We sought the biaxial strain in the (0001) plane at which the strain normal to the plane of MnB2 (P6/mmm) reaches -1.05 %, within 0.20 %. The strain normal to the plane was calculated with PBEsol in GPAW. Only -3, -1.5, +1.5 and +3 % are available as settings for the runs.

Starting at -1.5 %, we obtain 1.38 %. The current result is too high. Because a crystal that is stretched in a plane usually gets thinner across it, the search moved to +1.5 %, which gave -1.13 %. The result is close enough to -1.05 %, so no further runs were needed. Interpolated between runs, -1.05 % is reached at about +1.40 %.